Screening crystals with the rock-salt structure that contain oxygen for a specified volume per atom

Out of 10 crystals with the rock-salt structure that contain oxygen, I looked for one with a volume per atom of 13.14 Å³, within 0.20 Å³. Each candidate was calculated in turn using r2SCAN+rVV10 in VASP.

The table below gives the mean atomic mass of every candidate, which was known beforehand.

```json
[
  {"candidate": "FeO", "mean atomic mass (u)": 35.9},
  {"candidate": "NiO", "mean atomic mass (u)": 37.3},
  {"candidate": "GeO", "mean atomic mass (u)": 44.3},
  {"candidate": "CO", "mean atomic mass (u)": 14.0},
  {"candidate": "CdO", "mean atomic mass (u)": 64.2},
  {"candidate": "VO", "mean atomic mass (u)": 33.5},
  {"candidate": "SrO", "mean atomic mass (u)": 51.8},
  {"candidate": "MgO", "mean atomic mass (u)": 20.2},
  {"candidate": "ZnO", "mean atomic mass (u)": 40.7},
  {"candidate": "CaO", "mean atomic mass (u)": 28.0}
]
```

In earlier results for crystals with the rock-salt structure that contain oxygen, the mean atomic mass and the volume per atom mostly rise together, with a higher mean atomic mass going with a larger volume per atom, and this guided the choice.

The first candidate is ZnO, and its volume per atom comes out as 9.70 Å³.

As this is too low, a crystal with a higher mean atomic mass was needed, and SrO, at 51.8 u, gives 17.10 Å³.

Based on a straight line through the last two results, the mean atomic mass needed is about 45.9 u. The closest remaining candidate is GeO (44.3 u), giving 13.09 Å³.

This lies close enough to the target of 13.14 Å³, so the search ended with this crystal after three runs.